At what strain along [11-20] under uniaxial stress is the volume per atom of Al2GaInO6 (R3) equal to 9.678 Å³, within 0.006 Å³? We answer with PBEsol runs in VASP. The available settings are limited to -1.6, -0.8, 0, +0.8 and +1.6 %.

Run 1, at 0 %, gives 9.710 Å³. So far the result is too high, and stretching a crystal usually gives it more volume. This points to -1.6 %, which gives 9.649 Å³. A straight line through the last two runs reaches the target at about -0.84 %. The nearest available setting is -0.8 %, which gives 9.679 Å³. This lies within the tolerance, so the search ends after three runs.